Our goal is a band gap of 2.783 eV, within 0.100 eV, and the candidates are 12 crystals of space group R3. Each is calculated separately with PW91 using SIESTA. Before these calculations, the crystal structures had been relaxed with a different method, namely PBE. Below, the candidates are listed together with their mean atomic mass, which is already known.

| candidate | mean atomic mass (u) |
|---|---|
| TiFe2PbO6 | 46.3 |
| AlIn6Sb7 | 112.0 |
| GaInO3 | 46.5 |
| ScAl2Ga2In3O12 | 38.7 |
| ScAlGaInO6 | 35.2 |
| Co3PtSi3Ge | 66.1 |
| Ni4Si3Ge | 49.0 |
| Li2NbAsO6 | 27.8 |
| AlGa2InO6 | 37.7 |
| AlGaIn2S6 | 51.9 |
| Pd4SiGe3 | 84.0 |
| ZrFe2PbO6 | 50.6 |

The choice of candidates is guided by what earlier results show for crystals of space group R3, namely that those with a higher mean atomic mass mostly have a smaller band gap.

The search begins with AlIn6Sb7, which yields 0.000 eV. The result falls short of the target. We therefore choose AlGaIn2S6, with its lower mean atomic mass of 51.9 u, and the calculation gives 0.693 eV. That result is too low, so a crystal with a lower mean atomic mass comes next: Li2NbAsO6, whose mean atomic mass is 27.8 u. It gives 2.717 eV. After three runs, Li2NbAsO6 gives 2.717 eV and so satisfies the target of 2.783 eV.